**Which pressure brings TiAl (P4/mmm) to the wanted volume per atom?**

We calculate the volume per atom of TiAl (P4/mmm) with PBEsol in the unnamed plane-wave code at several values of the pressure, and stop when it reaches 13.900 Å³ within 0.100 Å³. At present the workflow accepts just the settings 0, 5, 10, 15 and 20 GPa.

The first run, at 0 GPa, gives 15.775 Å³. The last run leaves the value too high. It is known that pressure lowers the volume per atom. Accordingly, the next run takes 5 GPa, giving 15.181 Å³.

By a linear estimate, the target lies at about 15.8 GPa. The run at 15 GPa, the nearest available setting, gives 14.244 Å³. The last two runs define a straight line that meets the target at roughly 18.7 GPa. We take 20 GPa, the nearest available setting, and obtain 13.861 Å³. This is within the tolerance, so the search ends.